To find the share of Si replaced by Ge at which PtSi2 (fluorite) has a density of 9.861 g/cm³ (within 0.060 g/cm³), calculations were run with HSE06 using the unnamed plane-wave code. Within this data set, results can only be looked up at 0, 37.5, 62.5, 75 and 100 %.

At 0 %, the first calculation gives 8.781 g/cm³.

The first run used a setting at one end of the available range, and its value came out too low. Only settings on one side of it remain, so the next run uses 37.5 %. It gives 9.463 g/cm³.

A linear estimate from the last two runs gives about 59 %. The next run is therefore at 62.5 %, the nearest available setting, and the result is 9.883 g/cm³.

This is within the tolerance, and the search ends after three runs.